# Finding the strain along [0001] under uniaxial stress that gives Sb (R-3m) the wanted uniaxial stress

The question is at which strain along [0001] under uniaxial stress the uniaxial stress of Sb (R-3m) reaches 0.355 GPa, within 0.070 GPa. We answer it with PBE calculations in Quantum ESPRESSO 7.5. We can only run the calculation at a fixed set of settings, namely -2.4, -1.2, +1.2 and +2.4 %.

So first we try +2.4 %. That gives 0.607 GPa.

The value so far is too high. We know that more stretching needs more tensile stress, so the next setting should lie on the side that corrects this. That points to -1.2 %, which gives -0.345 GPa.

Using a straight line through the two latest runs, we'd expect the target at about +1.4 %. We run the nearest setting, +1.2 %, and get 0.351 GPa.

Since this is within the tolerance of the target value, there is no need for another run.